## A search for Debye temperature among crystals that contain caesium

This search uses PBE in Quantum ESPRESSO to calculate the Debye temperature of 16 crystals that contain caesium, one at a time, until one comes to 160.51 K within 8.00 K.

From previous calculations, the mean nearest-neighbour distance of every candidate is known. The table lists them.

```
candidate           structure  mean nearest-neighbour distance (Å)
Cs2GeF6                 Fm-3m                                2.160
CsK3F4                  Pm-3m                                2.820
Cs2Rb2PCl                R-3m                                3.470
Cs2SiF6                 Fm-3m                                2.064
Cs8BaPbBr12               R-3                                3.347
CsCdF3       cubic perovskite                                2.463
CsTlBr2                 P-3m1                                3.489
CsPbBrCl2              P4/mmm                                3.131
CsKGaAgF6               F-43m                                2.231
CsPbI3       cubic perovskite                                3.464
CsRbNa4B2O6              Pmm2                                1.900
Cs3NbO8                 I-42m                                1.930
CsRbNa2H4O4                Cm                                1.504
CsSrF3       cubic perovskite                                2.610
CsMnF3       cubic perovskite                                2.374
Cs2TiF6                 P-3m1                                2.184
```

Previous results for crystals that contain caesium point to a simple pattern. Where the mean nearest-neighbour distance is larger, the Debye temperature is mostly lower, and the search follows that.

For the first candidate, Cs2GeF6, the calculated Debye temperature is 145.20 K.

The result is below the target. Moving to a smaller mean nearest-neighbour distance, we try Cs2SiF6 (2.064 Å), which gives 156.93 K.

This is the crystal we were looking for, found after two runs.